For AgNO2 (Imm2), at which strain along [100] under uniaxial stress does the volume per atom come to 13.715 Å³ within 0.010 Å³? This is settled by rVV10 calculations in the unnamed code. Worth bearing in mind that runs are limited to -1.2, 0, +1.2 and +2.4 %.

First run at 0 %: 13.635 Å³. Current result too low. Physically, stretching a crystal usually gives it more volume. That points towards +2.4 %, which returns 13.789 Å³. A straight line through the last two runs reaches the target at about +1.2 %. The nearest setting available is +1.2 %, which gives 13.713 Å³. Inside the tolerance, so no further runs are needed. Three runs in all.